To find which of 11 crystals that contain iridium came to a volume per atom of 13.062 Å³, within 0.200 Å³, candidates were calculated singly in VASP with PBEsol.

Below, the already known mean atomic mass is listed for every candidate.

\begin{tabular}{lrr}
\hline
candidate & structure & mean atomic mass (u) \\
\hline
NiIrSiGe & Pm & 87.9 \\
TlIr2Pb2 & P-3m1 & 200.6 \\
IrRu3 & P-3m1 & 123.9 \\
IrRuSi2 & P2\_1 & 87.4 \\
CeIr3 & R-3m & 179.2 \\
ZrTa2IrSi4 & Pm & 94.7 \\
IrRu3 & P3m1 & 123.9 \\
MnAlNiIr & Pmmm & 83.2 \\
PtIrW6 & P4/mmm & 186.3 \\
PtIr & Cmmm & 193.7 \\
Al4NiCuIr2 & Cmmm & 76.8 \\
\hline
\end{tabular}

For crystals that contain iridium, earlier results indicated that the volume per atom was mostly larger where the mean atomic mass was higher. This rule guided the search.

The search began with TlIr2Pb2, which gave 21.388 Å³.

Since the value exceeded the target, the next candidate was Al4NiCuIr2, with a lower mean atomic mass of 76.8 u. Its result was 12.858 Å³.

A linear estimate from the last two results placed the target near a mean atomic mass of 79.8 u. The closest candidate left was MnAlNiIr, with 83.2 u, which gave 12.761 Å³.

Contrary to the rule of thumb, MnAlNiIr gave a value further from the target. The mean atomic mass alone did not decide the outcome. A candidate with a higher mean atomic mass was needed because the result was too low. NiIrSiGe, with 87.9 u, gave 13.656 Å³.

The value lay above the target, so IrRuSi2, with a lower mean atomic mass (87.4 u), followed. It gave 13.015 Å³.

As this crystal met the target of 13.062 Å³, it was taken as the result of the search.